## Finding the biaxial strain in the (001) plane that gives ZnCd2Hg3Te3S3 (Cm) the right strain normal to the plane

The aim here is to find the biaxial strain in the (001) plane at which the strain normal to the plane of ZnCd2Hg3Te3S3 (Cm) reaches 0.681 %, within 0.070 %. Calculations with PET-OMat-S in UPET provide the answer. Runs are available at -1, -0.5, +0.5 and +1 % and at no other settings.

At +0.5 %, the opening run comes out at −0.323 %.

So far the result is too low. Physics offers a guide here: a crystal that is stretched in a plane usually gets thinner across it. Following that hint, the next run uses −1 % and yields 0.687 %. With that, the target of 0.681 % is met within the tolerance, and two runs turned out to be enough.